This search aims to find the strain along [001] under uniaxial stress at which AlGa2In3N6 (Cm) attains a band gap of 0.542 eV, to within 0.004 eV, using LDA calculations in CP2K. All structures had previously been relaxed with PBE, a different method from the one used for the properties. Only the settings -1, -0.5, 0, +0.5 and +1 % were available for the calculations, and any answer must be drawn from them.

A first calculation at 0 % gives 0.552 eV. Since the value is too high and one point gives no direction, we try −0.5 % next, which yields 0.577 eV.

The last step went the wrong way, so the next run is at +0.5 %, on the other side. It gives 0.533 eV. Although the results for the adjacent settings 0 % and +0.5 % enclose the target of 0.542 eV, both lie outside the tolerance, so the search found no suitable setting. The closest is +0.5 %, with 0.533 eV, and a straight-line estimate puts the crossing at about +0.26 %.

For reference, the runs discussed so far are gathered below in the sequence in which they were performed.

```
strain (%)  band gap (eV)
0                   0.552
−0.5                0.577
0.5                 0.533
```